### Finding the pressure at which Mg4ZnCdO6 (P2/m) reaches a target volume per atom

This section asks which pressure gives Mg4ZnCdO6 (P2/m) a volume per atom of 9.49 Å³, within 0.04 Å³, and answers it with PBEsol calculations in GPAW. Calculations can be done at 0, 4, 8, 12 and 16 GPa and at no other setting.

Starting at 0 GPa, the result is 10.06 Å³. It is known that pressure lowers the volume per atom. With the current value too high, the search continues at 8 GPa, which yields 9.61 Å³.

The last two runs, joined by a straight line, point to about 10.1 GPa. At 12 GPa, the nearest setting available, the result is 9.42 Å³. Both 8 GPa and 12 GPa miss 9.49 Å³, although the target lies between their results and no setting exists between them. The best available choice is 12 GPa, which gives 9.42 Å³. A linear estimate puts the crossing near 10.5 GPa.